### Adjusting the pressure to set the density of W3Mo5N8 (P-3m1)

In this section, the pressure was sought at which the density of W3Mo5N8 (P-3m1) reached 11.978 g/cm³ to within 0.020 g/cm³. The runs were made with vdW-DF-C09 in SIESTA. No settings other than 0, 3, 6 and 12 GPa could be used for the runs.

A first run was made at 0 GPa. It gave 11.881 g/cm³.

The current result was too low. As pressure raises the density, the setting was moved to 6 GPa, where the value came out at 12.060 g/cm³.

The last two runs, joined by a straight line, pointed to about 3.3 GPa. The next run was therefore made at 3 GPa, the nearest setting available, and gave 11.973 g/cm³.

With this value inside the tolerance, the search was complete after three runs.